Strain along [1-100] under uniaxial stress and the minimum direct gap of WS2 (P6_3/mmc)

This search determines the strain along [1-100] under uniaxial stress that brings the minimum direct gap of WS2 (P6_3/mmc) to 1.82 eV (tolerance 0.01 eV). Each run is an LDA calculation in SIESTA. Runs are available only at 0, +1.5, +3 and +4.5 %.

The first run, at +4.5 %, gives 1.63 eV. The first result, obtained at the outermost setting, is under the target. All remaining settings therefore lie in one direction, and the next run, with +1.5 %, gives 1.82 eV. The search is complete after two runs, since this value is within the tolerance.